Which of these 13 crystals that contain nitrogen has a formation energy of -1.378 eV/atom, within 0.050 eV/atom? We calculate the formation energy with r2SCAN+rVV10+SOC in the unnamed plane-wave code, one candidate at a time. From earlier calculations we already know the mean nearest-neighbour distance of every candidate. These values are collected in the following table.

```
candidate         mean nearest-neighbour distance (Å)
YSc2In2N5 (Imm2)                                2.281
YSc2Ga2N5 (Imm2)                                2.174
AlWN2 (P3m1)                                    1.891
TaNbN2 (P-6)                                    2.074
WMoN2 (P3m1)                                    1.979
Ti3C2N (I4/mmm)                                 2.134
LaSc2N3 (P-3m1)                                 2.345
TaWN2 (P3m1)                                    1.962
Ti4CN3 (I4/mmm)                                 2.104
Zr3C2N (I4/mmm)                                 2.321
Hf4CN3 (I4/mmm)                                 2.253
Hf3C2N (I4/mmm)                                 2.284
Zr4CN3 (I4/mmm)                                 2.289
```

Among crystals that contain nitrogen, a larger mean nearest-neighbour distance has mostly gone with a lower formation energy in earlier results. This tells us where to look first.

1. The search starts at Ti4CN3, and the formation energy we obtain is -1.821 eV/atom.
2. Too low. We therefore choose WMoN2, with a smaller mean nearest-neighbour distance of 1.979 Å, and obtain -0.213 eV/atom.
3. From the last two results, a straight line suggests a mean nearest-neighbour distance of roughly 2.070 Å. Among the candidates still open, TaNbN2 is closest with 2.074 Å. It gives -1.412 eV/atom.

That is within the tolerance, so this crystal is the one we wanted.